### Which of the crystals of four elements had the band gap we wanted

Among 12 crystals of four elements, we looked for a crystal whose band gap came to 2.8 eV, to within 0.1 eV, running PBE0 in PySCF 2.15.1 for one candidate at a time. Before any of this, the crystal structures had been relaxed with r2SCAN. What we knew going in was the mean atomic mass of each candidate, shown below.

| candidate | structure | mean atomic mass (u) |
|---|---|---|
| AlGaInSb3 | P3m1 | 96 |
| LaCuSeO | P4/nmm | 74 |
| AlIn3Sb2P2 | Amm2 | 85 |
| CsSnI2Br | P4/mmm | 117 |
| AlGaInP3 | P3m1 | 51 |
| SnPb3Se2S2 | Pmm2 | 120 |
| In4SbAsP2 | P-42m | 90 |
| Tl3AsSeS2 | Cm | 119 |
| AlGaInAs3 | P3m1 | 73 |
| BaAg2GeS4 | I-42m | 69 |
| ScAl2InN4 | P2/m | 34 |
| Ga4SbAsP2 | P-42m | 67 |

We relied on a trend from earlier results for crystals of four elements: a higher mean atomic mass mostly came with a smaller band gap.

1. We started with ScAl2InN4, which gave 3.8 eV.
2. That was too high, so the next crystal had a higher mean atomic mass. It was Ga4SbAsP2, with 67 u, and it gave 1.6 eV.
3. The linear estimate from the last two results gave a mean atomic mass of about 49 u for the target. Nearest among the rest was AlGaInP3, at 51 u, with a result of 2.6 eV.

The search came up empty. What we had computed, together with the rule behind the search, put the wanted mean atomic mass between 34 u and 51 u. When we went through the candidates not yet tried, none of them had a mean atomic mass in that interval. Our closest result was 2.6 eV, for AlGaInP3.